Using PBEsol in VASP, the effective electron mass is calculated for one candidate after another, in order to find which of 10 crystals that contain magnesium reaches 0.301 mₑ within 0.020 mₑ.

The band gap of each candidate is known from earlier calculations and is listed below.

| candidate | band gap (eV) |
|---|---|
| MgSc2ZnAl2O8 (Imm2) | 3.75 |
| MgO (R-3m) | 4.03 |
| La2MgSiO6 (R-3) | 4.02 |
| MgIn4CdO8 (F-43m) | 1.38 |
| MgCd2Se3 (Imm2) | 1.11 |
| SrMgHf2O6 (I-42m) | 3.67 |
| CaMg2BiAs (P3m1) | 0.55 |
| Mg2CdGe3O6 (Cm) | 1.32 |
| La2MgGeO6 (P4/mmm) | 2.96 |
| Mg6TeSeS4 (R3) | 2.56 |

Since earlier results for crystals that contain magnesium show that a larger band gap mostly accompanies a larger effective electron mass, this relation serves as a guide in choosing among the candidates.

1. Starting with Mg2CdGe3O6, the calculated effective electron mass is 0.497 mₑ.
2. To lower the result, the search moves to a smaller band gap: CaMg2BiAs, with 0.55 eV, gives 0.082 mₑ.
3. The last two results, joined by a straight line, point to a band gap of about 0.96 eV. The nearest candidate left is MgCd2Se3 (1.11 eV), which gives 0.107 mₑ.

Since the required band gap should lie between 1.11 eV and 1.32 eV, as the results and the guiding rule indicate, and since no untried candidate has a band gap in that interval, the search closes without a result. The closest value found was MgCd2Se3's, 0.107 mₑ.